Biaxial strain in the (001) plane as a handle on the density of ScAlO3 (C2/m)

What we want is the biaxial strain in the (001) plane at which ScAlO3 (C2/m) has a density of 3.89 g/cm³, give or take 0.01 g/cm³. To find it, we run PET-OMAD-S calculations in UPET 0.3.1. The runs available to us cover -2.25, -1.5, -0.75 and 0 %, and nothing in between.

We start at -2.25 % and get 3.98 g/cm³.

So far the result is too high. We know that stretching a crystal usually lowers its density. That points us to -1.5 %, which comes out at 3.93 g/cm³.

Drawing a straight line through these two points, the target falls at roughly -0.90 %. We go to -0.75 %, the closest setting we can use, and get 3.89 g/cm³.

Close enough to 3.89 g/cm³, and the search ends after three runs.